The question is at which biaxial strain in the plane normal to [001] the shortest interatomic distance of ZnS (wurtzite) reaches 2.30 Å, within 0.01 Å. We answer it with r2SCAN calculations in the unnamed code. Keep in mind that calculations are possible at -2.15, 0, +0.45 and +3.15 % and at no other settings.

At 0 %, the first calculation gives 2.33 Å.

Known from physics: stretching a crystal usually moves its atoms apart. With the current value too high, the search moves to −2.15 % and obtains 2.31 Å.

This lies within the tolerance around the target of 2.30 Å, so the search ends after two runs.